Progress report: strain along [1-100] under uniaxial stress and the density of GaAlN2 (P3m1)

The aim of this search is the strain along [1-100] under uniaxial stress that brings the density of GaAlN2 (P3m1) to 4.564 g/cm³ within 0.004 g/cm³. All runs use PBE in VASP 6.6.1. For this question I am limited to the settings 0, +1.2, +2.4 and +3.6 %, and I cannot place runs between them.

I started at 0 %, which gives 4.624 g/cm³.
The value so far was too high. Since stretching a crystal usually lowers its density, I moved to +2.4 %, on the side this points to, and obtained 4.565 g/cm³.
Since this is within the tolerance, no further runs were needed.